### Finding the pressure that gives AlIn2AsP2 (P3m1) a chosen volume per atom

Aim: find the pressure at which AlIn2AsP2 (P3m1) has a volume per atom of 24.6 Å³, within 0.1 Å³. Method: PBE, run in Quantum ESPRESSO. Runs are possible only at 0, 0.5, 1 and 2 GPa.

The first run, at 1 GPa, gives 25.0 Å³. The value so far is too high. Since pressure lowers the volume per atom, the next setting is 2 GPa, on the side this points to. It gives 24.6 Å³. This lies close enough to the target of 24.6 Å³, and the search stops after two runs.